The question here is at which biaxial strain in the (001) plane the density of Sr2ZnWO6 (P2_1/c) reaches 6.545 g/cm³, within 0.008 g/cm³. I answered it with PET-OMat-S calculations in UPET. I could run the calculations only at the following settings: -0.75, 0, +0.75 and +1.5 %.

I began at 0 %, which gave 6.607 g/cm³. The last result was too high, and because stretching a crystal usually lowers its density, the following run used +1.5 %. It returned 6.526 g/cm³. Since the target falls between the values at 0 % and +1.5 %, the next run was at +0.75 %, between the two. The result was 6.568 g/cm³. The search ended without a match. The target of 6.545 g/cm³ falls between the results for the neighbouring settings +0.75 % and +1.5 %, but both lie outside the tolerance. I report +1.5 % as the closest, at 6.526 g/cm³, and linear interpolation places the target near +1.16 %.